The question was at which biaxial strain in the (0001) plane the basal-plane product of resistivity and mean free path of Os (hcp) would be 6.29 ×10⁻¹⁶ Ω m², with a tolerance of 0.03 ×10⁻¹⁶ Ω m². It was answered by runs with PBEsol in the unnamed code. The runs were restricted to the following settings: -1.6, -0.8, 0, +0.8 and +1.6 %.

The run at +1.6 % came first and gave 6.67 ×10⁻¹⁶ Ω m².

The value from the first run was too high, and that run had already used a setting at the limit of the range. This left settings on one side only. The run with +0.8 % gave 6.50 ×10⁻¹⁶ Ω m².

A linear estimate from the last two runs gave about -0.19 %, and the calculation was therefore made at 0 %, the nearest setting, yielding 6.37 ×10⁻¹⁶ Ω m².

From the last two runs, a linear estimate placed the target at roughly -0.49 %. The nearest setting available was -0.8 %, which gave 6.23 ×10⁻¹⁶ Ω m².

The search ended without a matching setting. Between -0.8 % and 0 %, which were adjacent, the results bracketed 6.29 ×10⁻¹⁶ Ω m² without either lying within the tolerance. The nearest value, 6.23 ×10⁻¹⁶ Ω m², belonged to -0.8 %. A straight line through both results crossed 6.29 ×10⁻¹⁶ Ω m² near -0.46 %.